# A screen of crystals that contain indium for a chosen formation energy

Among 9 crystals that contain indium, we look for one whose formation energy comes to -1.76 eV/atom, with a tolerance of 0.04 eV/atom. We compute the formation energy candidate by candidate, using HSE06 in the unnamed code. Each candidate's mean nearest-neighbour distance is known from earlier calculations. The values are as follows.

| candidate | mean nearest-neighbour distance (Å) |
|---|---|
| InAgSe2 (I-42d) | 2.6224 |
| In2CdSiO6 (R-3) | 1.9101 |
| InCuAg2 (I4/mmm) | 2.8853 |
| Ti2InW (P4/mmm) | 2.7731 |
| In7CuAu4 (P-43m) | 2.7979 |
| AlGaIn2S4 (I-42m) | 2.4678 |
| LiInSeS (I2_12_12_1) | 2.4853 |
| Ga3InBSb5 (R3m) | 2.5631 |
| Al5GaIn2Sb4As4 (P1) | 2.5401 |

For crystals that contain indium, earlier results link a larger mean nearest-neighbour distance to a higher formation energy in most cases, and this guides the choice.

We begin the search with In7CuAu4. Its formation energy comes out as -0.20 eV/atom. Because the result is too high, we move to a smaller mean nearest-neighbour distance and choose AlGaIn2S4 (2.4678 Å). Its result is -0.74 eV/atom. To bring the result down, we look for a crystal with a smaller mean nearest-neighbour distance. In2CdSiO6, at 1.9101 Å, gives -1.74 eV/atom. This matches -1.76 eV/atom within the tolerance, so the search ends here after three runs.